The aim is to find, among 15 gallium-doped crystals, a crystal whose substitution energy is 1.044 eV within 0.200 eV. Each candidate is calculated in turn with PBE in VASP 6.6.1.

Earlier calculations provide the distance to the site's neighbours for every candidate. The following table collects these values.

```
candidate  crystal structure                      defect  mean distance to neighbours (Å)
Ni3Si             Cu3Au type  Ga-doped, cell of 32 atoms                             2.52
YScInN3                 Imm2  Ga-doped, cell of 30 atoms                             2.35
AlCuS2                 I-42d  Ga-doped, cell of 32 atoms                             2.32
AlCuRu          half-Heusler  Ga-doped, cell of 24 atoms                             2.46
Pd                       fcc  Ga-doped, cell of 27 atoms                             2.76
ZnCd2Te3                P3m1  Ga-doped, cell of 24 atoms                             2.85
Co4SiGe3                  R3  Ga-doped, cell of 32 atoms                             2.67
TiO2                   Fd-3m  Ga-doped, cell of 24 atoms                             1.84
ZrSiC2                  P3m1  Ga-doped, cell of 36 atoms                             2.12
Co3RhSi4                  R3  Ga-doped, cell of 32 atoms                             2.64
Al2PN                   P3m1  Ga-doped, cell of 36 atoms                             2.17
Si3Ge                   R-3m  Ga-doped, cell of 32 atoms                             2.41
PdRuSi4                 R-3m  Ga-doped, cell of 24 atoms                             2.73
Zr2SiSnO8              I-4m2  Ga-doped, cell of 48 atoms                             1.85
Co3IrSi4                  R3  Ga-doped, cell of 32 atoms                             2.65
```

For gallium-doped crystals, earlier results link the distance to the site's neighbours to the substitution energy. Those with a larger distance to the site's neighbours mostly have a lower substitution energy. The search makes use of this trend.

1. The search starts with Ga-doped Pd, which gives -2.115 eV.
2. Too low a result calls for a smaller distance to the site's neighbours. The candidate Ga-doped AlCuS2, at 2.32 Å, gives 0.964 eV.

This crystal is the one that was sought. Its value matches the target of 1.044 eV within the tolerance.